**Screening crystals that contain oxygen for a desired density**

The question considered here is which of 15 crystals that contain oxygen reaches a density of 4.947 g/cm³ to within 0.200 g/cm³. Calculations in VASP with PBEsol address it, candidate by candidate.

For all candidates, the mean atomic mass is known in advance and is given below.

```
candidate,structure,mean atomic mass (u)
CsTiSeO,Pmm2,68.94
HfSiO4,I-4m2,45.10
Fe2S3O12,R-3,23.52
KTa2AgO6,P4/mmm,60.49
ZrHfCd2O6,P4/mmm,59.05
AlFeO3,R3c,26.16
Ba2Sr3CdO6,Pmm2,62.16
NaTiAgO3,C2/c,37.79
Sm2NiSnO6,P4/mmm,57.41
LiBiO3,R3c,52.78
WMoO6,Cmmm,46.97
MgSiO3,Pnma,20.08
LaSc2Al2Bi3O12,P-4,55.09
Na4SnO3,Cc,32.33
Sr2FeTeO6,C2/m,45.47
```

As earlier results for crystals that contain oxygen show, those with a higher mean atomic mass mostly have a higher density as well, and this relationship informs the order in which candidates are examined. The search begins with ZrHfCd2O6, for which the calculation gives 7.251 g/cm³. This value is too high, so a crystal with a lower mean atomic mass is considered next: NaTiAgO3, whose mean atomic mass is 37.79 u. It gives 4.761 g/cm³. With this result, the crystal sought has been found, the target of 4.947 g/cm³ having been met after two runs.